The question here is at which pressure the density of BaAgBi (P6_3/mmc) reaches 7.921 g/cm³, within 0.020 g/cm³, and we answer it with optB86b-vdW calculations in VASP. Keep in mind, though, that runs are possible at 0, 0.5, 1 and 1.5 GPa and nowhere in between.

We start at 0 GPa, which gives 7.718 g/cm³. What we have so far is too low. Physics helps here: pressure raises the density. Following that, the next setting is 1 GPa, and it gives 7.931 g/cm³. That is within the tolerance of the target, so the search stops here. Exactly 7.921 g/cm³ would come at about 0.953 GPa, interpolating between the runs.